Selection of a crystal by substitution energy from mercury-doped crystals

Which of 14 mercury-doped crystals has a substitution energy of 5.231 eV, within 0.200 eV? We calculated the substitution energy with PBEsol in Quantum ESPRESSO 7.5, one candidate at a time. The distance to the site's neighbours of each candidate, known from earlier calculations, is listed in the following table.

| candidate | crystal structure | defect | mean distance to neighbours (Å) |
|---|---|---|---|
| AlGaIn3P5 | R3m | Hg-doped, cell of 40 atoms | 2.54 |
| Zn5Te4Se | R3m | Hg-doped, cell of 40 atoms | 2.76 |
| LiZnN | half-Heusler | Hg-doped, cell of 48 atoms | 2.37 |
| LaAlO3 | I4/mcm | Hg-doped, cell of 40 atoms | 2.16 |
| NaAgH2O2 | P2_12_12 | Hg-doped, cell of 36 atoms | 2.42 |
| In2Au | antifluorite | Hg-doped, cell of 24 atoms | 2.92 |
| GaIn2SbAs2 | P3m1 | Hg-doped, cell of 24 atoms | 2.65 |
| Li2TaNbO6 | R3 | Hg-doped, cell of 40 atoms | 2.44 |
| Na3AgO | Pm-3m | Hg-doped, cell of 35 atoms | 3.34 |
| AlGa2As2P | I-4m2 | Hg-doped, cell of 30 atoms | 2.58 |
| LiNbO3 | R3c | Hg-doped, cell of 40 atoms | 2.44 |
| Zn2Cd2SeS3 | P3m1 | Hg-doped, cell of 32 atoms | 2.55 |
| InCuSe2 | I-42d | Hg-doped, cell of 32 atoms | 2.64 |
| Ga2InN3 | P3m1 | Hg-doped, cell of 24 atoms | 2.21 |

Earlier results for mercury-doped crystals show that those with a larger distance to the site's neighbours mostly have a lower substitution energy. This trend was used to guide the choice among the candidates.

The calculation for Hg-doped Na3AgO, taken first, gives −0.647 eV.

Since the result is too low, Hg-doped Zn5Te4Se, whose distance to the site's neighbours is smaller at 2.76 Å, was calculated next, giving 0.721 eV.

The value lies below the target. The next candidate, Hg-doped LiZnN, has a smaller distance to the site's neighbours of 2.37 Å and gives 5.213 eV.

The result lies within the tolerance, and this crystal is therefore the one sought.